We look for the share of Zn replaced by Cd that brings the volume per atom of ZnSe (zinc blende) to 28.149 Å³ (tolerance 0.300 Å³), calculating with PBEsol in VASP. The choice is limited to 0, 25, 50, 75 and 100 %. Settings in between can't be run.

The first run, at 75 %, gives 26.664 Å³. That is too low. One run alone does not tell which way to go, so the next is at 50 %. It gives 25.183 Å³. That moved the wrong way. We switch to the other side and try 100 %, which gives 28.238 Å³. That is within the tolerance, so the search stops here. An interpolation between the runs suggests that 28.149 Å³ is hit exactly at about 98.6 %.